At which strain along [110] under uniaxial stress does the mean nearest-neighbour distance of FeNi (P4/mmm) reach 2.493 Å, within 0.002 Å? This is determined by calculations with r2SCAN in the unnamed code. No settings other than -3, -2, -1 and 0 % were considered in the calculations.

At -2 %, the first run yields 2.487 Å.

The next run used -1 %, which gave 2.496 Å. This setting was chosen on the side indicated by physics, since stretching a crystal usually moves its atoms apart and the preceding value was too low. Although 2.493 Å is bracketed by the results for -2 % and -1 %, which are neighbouring settings, neither result is close enough to it. No finer setting is available. The best result is 2.496 Å, for -1 %, and linear interpolation puts the target at about -1.3 %.